The pressure is sought at which Sc2GeTe2Se2 (R3m) has a mean nearest-neighbour distance of 2.6742 Å (tolerance 0.0009 Å). Runs are done with PBE+D3(BJ) in VASP. Calculations are restricted to the settings 0, 1, 2 and 3 GPa.

A first run at 0 GPa gives a value of 2.6808 Å.

Status: the value is too high. It is known that pressure usually brings the atoms closer together. Setting 1 GPa lies on the side this indicates, and its result is 2.6740 Å.

This is within tolerance of the target, and the search ends.

Interpolation gives approximately 0.97 GPa for an exact value of 2.6742 Å.